This section describes a search for the biaxial strain in the (001) plane that brings the density of Ba3ZrTi2O9 (P4/mmm) to 6.15 g/cm³, within a tolerance of 0.01 g/cm³. All runs used rigid-ion Morse in LAMMPS 22 Jul 2025. Only the settings -1, -0.5, 0, +0.5 and +1 % are accessible in these calculations.

Starting at 0 %, we obtain 6.08 g/cm³.

At this point the value is too low. It is known that stretching a crystal usually lowers its density. Following this, we chose -1 %, which gives 6.15 g/cm³.

This value is close enough to the target of 6.15 g/cm³, and no further runs are needed.